**Tuning the density of Li2HfF6 (P-31m) by pressure**

The density of Li2HfF6 (P-31m) is to reach 5.385 g/cm³, within 0.030 g/cm³, by a suitable choice of pressure. Calculations with PBEsol in the unnamed plane-wave code find it. The search is restricted to 0, 3, 6 and 9 GPa, since no other settings can be run.

Run 1, at 0 GPa, gives 5.142 g/cm³. The value is too low. We know that pressure raises the density, so 6 GPa is the setting to try, and it yields 5.572 g/cm³. By a straight line through the last two runs, the target lies at about 3.4 GPa. Running 3 GPa, the closest available, yields 5.375 g/cm³. This is within the tolerance, and the search stops here, after three runs.

The complete sequence of runs is given in the table that follows.

```
pressure (GPa)  density (g/cm³)
0                         5.142
6                         5.572
3                         5.375
```